Search over 12 crystals that contain iron for a transverse speed of sound of 2.342 km/s within 0.030 km/s. Method: SevenNet-0 in SevenNet 0.13.0, one candidate per run. Already available for all candidates is the mean atomic mass:

| candidate | structure | mean atomic mass (u) |
|---|---|---|
| FeCo3 | C2/m | 58.16 |
| HfFeIr6 | Fm-3m | 173.46 |
| Fe5Ni3 | Cmmm | 56.91 |
| Fe2CoNi | Cm | 57.33 |
| LiFeSnO4 | I-4m2 | 35.07 |
| MnFeNi9Pt | Amm2 | 69.51 |
| FeNi2Pt | R-3m | 92.08 |
| Fe3Co4Pd4Pt | Pmm2 | 85.34 |
| Fe2CoPt | Pmmm | 91.43 |
| Fe6SiGeB | P-6 | 49.62 |
| FeCo2Ni | P3m1 | 58.10 |
| AlFeNi6 | P4/mmm | 54.37 |

Earlier results for crystals that contain iron show that those with a higher mean atomic mass mostly have a lower transverse speed of sound. This guides the choice.

For AlFeNi6, tried first, the transverse speed of sound comes out at 2.661 km/s. The result is too high. FeNi2Pt, with the higher mean atomic mass of 92.08 u, follows and gives 2.320 km/s. The result meets 2.342 km/s within the tolerance, and this crystal is the one looked for.